## Finding a crystal with a wanted density among crystals of space group P1

Here we look for a crystal with a density of 7.39 g/cm³, within 0.40 g/cm³, among 16 crystals of space group P1. One candidate at a time is calculated with PBE using the unnamed plane-wave code.

We already know the mean atomic mass of all candidates. It is listed below.

| candidate | mean atomic mass (u) |
|---|---|
| Al3Ga5In2Tl2N12 | 51.50 |
| HfC | 95.25 |
| Ti2Ga3Cu3Si8 | 45.01 |
| MoH3 | 24.74 |
| Ni3Si | 51.04 |
| AlO2 | 19.66 |
| ZnPt9Si6 | 124.35 |
| Sn2PbS3 | 90.13 |
| Al8N7 | 20.93 |
| AgSb7 | 120.02 |
| Si4Sn15C | 95.25 |
| Cl | 35.45 |
| Ag5Au2Pt3 | 151.85 |
| ZnO | 40.69 |
| Cu5AgRhIr4Ru | 116.54 |
| ZrTaSiBiO8 | 53.10 |

Since earlier results for crystals of space group P1 show that a higher mean atomic mass mostly comes with a higher density, the mean atomic mass gives us a hint about where to look.

We begin with AlO2. Its calculated density is 2.95 g/cm³. This is too low, so a crystal with a higher mean atomic mass is taken next: ZrTaSiBiO8, with 53.10 u. It gives 7.34 g/cm³. This crystal matches the target, which ends the search after two runs.